# Target band gap among crystals of space group Cm

The aim is to find a crystal among 9 crystals of space group Cm whose band gap is 0.827 eV, accurate to 0.040 eV. Candidates are run one at a time with PBE+rVV10L in VASP. The geometries used here come from an earlier relaxation with PBE+D3(BJ). The mean atomic mass of all candidates is already available, as shown in the following table.

```
candidate  mean atomic mass (u)
VInN2Cl2                     44
GaInSe2                      86
ReMoSe2S2                    84
YBi2SbS6                     82
Ti2SeS3                      45
SnSeS                        77
ReMoTe2S2                   100
TiWSnSe6                     92
Hf2Se3S                     104
```

Earlier results for crystals of space group Cm show that those with a higher mean atomic mass mostly have a smaller band gap, which guides the choice. We start with ReMoTe2S2, which gives 0.000 eV. This is below the target, so we move to a crystal with a lower mean atomic mass, namely YBi2SbS6 (82 u), which gives 0.955 eV. The last two results, taken on a straight line, reach the target at a mean atomic mass of approximately 84 u. The candidate closest to this value is ReMoSe2S2 (84 u), for which the result is 0.000 eV. The search has ended without a match. Going by the results so far and the rule that guided the search, the crystal we are after should have a mean atomic mass between 82 u and 84 u, but none of the untried candidates falls in that range. The nearest result was for YBi2SbS6, at 0.955 eV.